Which of the 12 sheets that contain hafnium has a band gap of 3.116 eV, within 0.100 eV? We calculate the band gap of one candidate after another with PBEsol in Quantum ESPRESSO 7.5. Earlier calculations provide the mean nearest-neighbour distance for each of the candidates, which we collect in the table below.

| candidate | mean nearest-neighbour distance (Å) |
|---|---|
| HfTaSe2S2 | 2.514 |
| Hf2VSe6 | 2.570 |
| Hf2BrN2Cl | 2.339 |
| HfSnO3 | 2.096 |
| Hf2Se3S | 2.590 |
| ZrHf3S12 | 2.331 |
| SrHfTe6 | 3.049 |
| Hf3Se5S | 2.623 |
| Hf2GeSnO6 | 2.049 |
| HfPt2SnS8 | 2.414 |
| HfTaTe2Se2 | 2.668 |
| ZrHfS6 | 2.331 |

Within sheets that contain hafnium, those with a larger mean nearest-neighbour distance have in earlier results mostly shown a smaller band gap, so the mean nearest-neighbour distance serves as a guide when choosing among the candidates.

We start with HfTaSe2S2 and obtain a band gap of 0.000 eV. The value is too low. A smaller mean nearest-neighbour distance should help, so we take Hf2GeSnO6, whose mean nearest-neighbour distance is 2.049 Å, and obtain 3.155 eV. We have therefore found the crystal in question and can stop here.